The share of Cd replaced by Zn is sought at which the lattice parameter a of CdO (rock salt) comes to 4.26 Å, to within 0.02 Å. Runs use r2SCAN with the unnamed code. Calculations are available only at 0, 25, 50, 75 and 100 %.

Starting at 75 %, the run gives 4.41 Å. Above target, direction unknown: a run at 50 % gives 4.52 Å.

Since the last step led away from the target, the search turns to 100 %. The result is 4.27 Å. The result lies within the tolerance, and the search stops here.